Among 13 crystals of space group P1, one with a band gap of 1.27 eV is sought. The tolerance is 0.10 eV. Calculations use r2SCAN in the unnamed code and cover one candidate per run.

Known values of the formation energy from earlier calculations are listed for all candidates.

```
candidate,formation energy (eV/atom)
Sc2AlGa4InO12,-2.582
LaYSiGeO7,-3.139
BeCu2GeTeSe3,-0.379
GaAg2BTe3Se,-0.148
AlGaInP3,-0.527
AlGaIn2AsP3,-0.468
ScAlCu2SeS3,-1.118
Mg2ZnCd2HgTe6,-0.660
Al2In4SbAs3P2,-0.421
InAgTeSe,-0.353
Al8Ag3Au4Pt,-0.342
GeSn2TeSe3,-0.251
SiGe2Pb,0.196
```

For crystals of space group P1, earlier results link the formation energy to the band gap. A higher formation energy mostly means a smaller band gap. Candidates are chosen accordingly. The search starts with GaAg2BTe3Se. The calculated band gap is 1.12 eV. The result falls short. The search moves to a lower formation energy. The candidate is GeSn2TeSe3, at −0.251 eV/atom. The result is 0.00 eV. With GeSn2TeSe3, the value moved the wrong way. So the formation energy alone does not decide the outcome. Since the value is too low, ScAlCu2SeS3 follows. Its formation energy of −1.118 eV/atom is lower. The calculation gives 1.76 eV. Linear estimate: formation energy of about −0.877 eV/atom. Nearest remaining candidate: Mg2ZnCd2HgTe6, at −0.660 eV/atom. Result: 1.37 eV. This crystal matches the target of 1.27 eV. The search is complete after four runs.